### A screen of crystals of space group I-42m by band gap

Among 9 crystals of space group I-42m, one was sought with a band gap of 3.09 eV, within 0.10 eV. The G0W0@r2SCAN calculations, run in VASP 6.6.1, took one candidate at a time. Before these calculations, the crystal structures had been relaxed with HSE06.

Each candidate's mean atomic mass was already available and is listed below.

```
candidate	mean atomic mass (u)
In2CdSiAs4	83.7
Mg2InAgS4	49.9
B4SbP3	32.2
SrCaTi2O6	31.9
Zr3TiO8	37.5
Ga2CdSiAs4	72.5
Mg2GaAgS4	44.3
MgGa2SiAs4	61.4
ZnCu2SiTe4	91.4
```

The choice of candidates drew on a pattern seen earlier in crystals of space group I-42m: where the mean atomic mass was higher, the band gap was mostly smaller. In2CdSiAs4 was calculated first. Its band gap came to 0.92 eV. Since the value was below the target, Mg2InAgS4 was tried next, with a lower mean atomic mass of 49.9 u. The result was 3.13 eV. That was close enough to 3.09 eV, so this crystal was the one the search had been looking for. It took two runs.